Using LDA in SIESTA, I look for the biaxial strain in its plane at which the maximum zone-centre phonon frequency without LO shift of BiSbSe3 (single layer) equals 194.88 cm⁻¹, within 1.00 cm⁻¹. You can choose among 0, +1.2, +2.4 and +4.8 %, since these are the settings at which runs can be done.

I begin with 0 %, which yields 208.02 cm⁻¹.

Because the first setting was already the last one available in its direction, a value that is too high leaves me with one side to search. I pick +1.2 % and obtain 201.34 cm⁻¹.

The linear estimate from the last two runs is about +2.4 %. I use +2.4 %, the nearest available setting, which gives 194.47 cm⁻¹.

That is close enough to 194.88 cm⁻¹, and the search ends.